**Ni2SbAs (P-6m2): pressure required for a given lattice parameter c**

The pressure is sought at which the lattice parameter c of Ni2SbAs (P-6m2) comes to 4.9582 Å, within 0.0040 Å. The lattice parameter c is calculated with PBEsol in VASP 6.6.1. The admissible settings are 0, 2, 4, 6 and 8 GPa, and no others.

First result, at 4 GPa, is 4.9806 Å. The value so far is too high. Since pressure usually shortens the lattice parameters, the next setting is 8 GPa, on the side this indicates. It gives 4.9423 Å.

Estimate (straight line, last two runs): 6.3 GPa. Available setting closest to it: 6 GPa, with 4.9608 Å. The result lies within the tolerance around the target 4.9582 Å. The search stops after three runs.